Setting the maximum zone-centre phonon frequency without LO shift of HfTiN2 (P4/mmm) through the pressure

This section describes how I searched for the pressure at which the maximum zone-centre phonon frequency without LO shift of HfTiN2 (P4/mmm) equals 596.46 cm⁻¹ within 0.40 cm⁻¹, with calculations at the PBEsol level in SIESTA. Only 0, 2, 4 and 6 GPa can be used as settings.

At 0 GPa, the first calculation yields 585.09 cm⁻¹. The value from the first run, taken at an end of the range, was too low. The settings left to try all lie on the same side of it. Of these, 2 GPa is next, with a result of 591.45 cm⁻¹. A straight line through the last two runs reaches the target at about 3.6 GPa. The nearest available setting is 4 GPa, which gives 595.56 cm⁻¹. The last step went in the right direction but not far enough, so I continued to 6 GPa. It gives 597.74 cm⁻¹. Since the target of 596.46 cm⁻¹ lies between the results of the adjacent settings 4 GPa and 6 GPa, and neither is within the tolerance, the search stops here without a match. I take 4 GPa as the closest setting (595.56 cm⁻¹). A linear estimate puts the target at about 4.8 GPa.